# Finding the share of Zn replaced by Ga that gives Zn5Se2S3 (Cm) a chosen lattice parameter b

Our task is to find the share of Zn replaced by Ga that brings the lattice parameter b of Zn5Se2S3 (Cm) to 3.9364 Å, within 0.0070 Å. Each trial is a calculation with PBE, run in VASP 6.6.1. The choice is restricted. Runs are possible at 0, 6.67, 10 and 20 %, and not at values in between.

Our first run is at 10 %. It yields 3.9750 Å. That is too high. One run does not show which way to go, so a second run follows at 0 %. It gives 3.9329 Å.

This is within the tolerance of the target, so the search ends after two runs. If we interpolate between the runs, 3.9364 Å is reached exactly at roughly 0.83 %.